The density of In8CuAg3 (C222) is to reach 8.271 g/cm³, within 0.020 g/cm³, by a suitable choice of biaxial strain in the (001) plane. Calculations with PBE in CP2K find it. The available settings are limited to -4.5, -3, -1.5 and 0 %.

The first run, at 0 %, gives 7.905 g/cm³. Because stretching a crystal usually lowers its density, a result that is too low calls for −3 % next. It gives 8.261 g/cm³. This matches 8.271 g/cm³ within the tolerance, which ends the search.